We have 12 crystals that contain indium. We look for one with a band gap of 0.42 eV, within 0.03 eV. Each candidate is calculated separately with PBEsol, using VASP 6.6.1. From earlier calculations, each candidate has a known volume per atom. The table gives them.

| candidate | structure | volume per atom (Å³) |
|---|---|---|
| In3WMo2O12 | C2/m | 12.040 |
| In2SiSnO7 | Cm | 13.329 |
| Al2InSbP2 | Imm2 | 24.487 |
| Sc9AlIn2N12 | C2/m | 11.199 |
| In4AsP3 | I-42m | 26.078 |
| Ga2In4Sb5As | P3m1 | 31.512 |
| Sc4AlGa2InN8 | P2/m | 10.725 |
| TiInAu | half-Heusler | 20.336 |
| GaInN2 | I-42d | 13.275 |
| CaAl2In2 | Imm2 | 23.922 |
| In2TeC | R3m | 24.381 |
| ScInCd3O6 | R3m | 14.679 |

Earlier results for crystals that contain indium show that those with a larger volume per atom mostly have a smaller band gap. We use this to choose the next candidate.

1. For CaAl2In2, the first candidate, we get 0.00 eV.
2. We are too low. A crystal with a smaller volume per atom should help. TiInAu has 20.336 Å³ and gives 0.43 eV.

This matches the target of 0.42 eV, so this crystal is the answer.